The question is which of 12 crystals of space group R3m that contain sulfur reaches a band gap of 0.71 eV, within 0.06 eV. We answer it by calculating one candidate after the other with PBEsol in Quantum ESPRESSO 7.5. The formation energy of each candidate is known from earlier calculations and is listed below.

```
candidate,formation energy (eV/atom)
GePbSeS,-0.3805
MgZn3Se2S2,-0.8780
Mg5TeSe2S2,-1.1893
Cd2Hg6Te6SeS,-0.1863
Zn5SeS4,-0.7840
Zn3Cd2Se4S,-0.6251
MnZnSeS,-0.4077
CdHgTeS,-0.2558
Pb5Te2Se2S,-0.4678
Cd4Hg4TeSe4S3,-0.3530
MgCdS2,-1.0221
MnAlSbS,-0.2275
```

We let earlier results for crystals of space group R3m that contain sulfur guide the choice. In those, a higher formation energy mostly came with a smaller band gap.

The search opens with Pb5Te2Se2S. Its band gap is 0.35 eV. We fall short of the target, so the next candidate is Zn3Cd2Se4S, with a lower formation energy of -0.6251 eV/atom. Its result is 0.73 eV. That is close enough to the target of 0.71 eV, so this crystal is our answer.